The task here is to find the pressure at which the band gap of CsPbBr3 (cubic perovskite) comes to 0.892 eV, within 0.030 eV. We answer it by calculation with LDA in PySCF. A word on the structures: they were relaxed with PBEsol before the calculations reported here. Only a discrete set of settings can be examined here, namely 0, 1.5, 3 and 4.5 GPa.

We begin at 0 GPa and obtain 1.498 eV.

The first run used a setting at one end of the available range, and its value came out too high. Only the settings on one side of it therefore remain, and the next is 1.5 GPa, which gives 1.271 eV.

By a linear estimate from the two latest runs the target lies at about 4.0 GPa, so the next run is made at 4.5 GPa, the nearest setting available. It gives 0.871 eV.

The result meets the target of 0.892 eV within the tolerance, which ends the search after three runs.

For reference, the runs are gathered below in the sequence in which they were performed.

| pressure (GPa) | band gap (eV) |
|---|---|
| 0 | 1.498 |
| 1.5 | 1.271 |
| 4.5 | 0.871 |